**The volume per atom of crystals that contain cadmium: a search for a target value**

Which of 11 crystals that contain cadmium has a volume per atom of 13.56 Å³, within 0.70 Å³? To find out, the volume per atom is calculated for one candidate at a time with r2SCAN in GPAW.

Below, the candidates are listed together with their mean atomic mass, which is already known.

```
candidate           mean atomic mass (u)
LiLaCdSb2 (Pmmm)                   100.4
Mn2Cd2Te3Se (P3m1)                  99.6
Cd6TeSeS4 (Cm)                      84.1
Cd4TeSeS2 (Pm)                      90.0
Cd8Te5Se3 (Pm)                     110.9
KCdCO3F (P-6m2)                     32.9
CdHgC2S6 (R-3)                      52.9
Mg3Cd (P6_3/mmc)                    46.3
CdSnS2 (P-4m2)                      73.8
ScCdSbS (R3m)                       77.8
CdMoSiO6 (P312)                     36.9
```

The choice of candidates is guided by what earlier results show for crystals that contain cadmium, namely that those with a higher mean atomic mass mostly have a larger volume per atom.

1. For the first candidate, Cd6TeSeS4, the volume per atom is found to be 22.02 Å³.
2. Being above the target, the result points toward a lower mean atomic mass, so we calculate CdHgC2S6 (52.9 u) and find 20.55 Å³.
3. Since the value lies above the target, we turn to a crystal with a lower mean atomic mass, namely KCdCO3F with 32.9 u, and obtain 13.82 Å³.

This is within the tolerance around the target of 13.56 Å³, so the crystal sought has been found.